Matching a desired density of states near the Fermi level within a set of crystals of two elements

We want to find, among 8 crystals of two elements, one whose density of states near the Fermi level is 0.631 states/eV per atom to within 0.010 states/eV per atom. Each candidate is calculated in turn with TPSS in VASP. These calculations start from structures previously relaxed with r2SCAN+D3(BJ).

The following table gives the known mean atomic mass for every candidate.

```
candidate         mean atomic mass (u)
CuSe (rock salt)                  71.3
Mo2N (R-3m)                       68.6
Ca2N (R-3m)                       31.4
Sr2N (R-3m)                       63.1
CuSe (P4/nmm)                     71.3
Ba2N (R-3m)                       96.2
WSe3 (ReO3 type)                 105.2
Bi3Se4 (R-3m)                    134.7
```

In earlier results for crystals of two elements, the mean atomic mass and the density of states near the Fermi level mostly rise together, those with a higher mean atomic mass having a higher density of states near the Fermi level. We follow this trend in choosing.

The first candidate is Ca2N, and its density of states near the Fermi level comes out as 0.301 states/eV per atom. That falls short, so a crystal with a higher mean atomic mass is next. For WSe3, with a mean atomic mass of 105.2 u, we find 0.725 states/eV per atom. From a linear estimate based on the last two candidates, a mean atomic mass of about 88.8 u should meet the target. The nearest remaining crystal is Ba2N, with 96.2 u, and its result is 0.634 states/eV per atom. This crystal is the one we were looking for, found after three runs.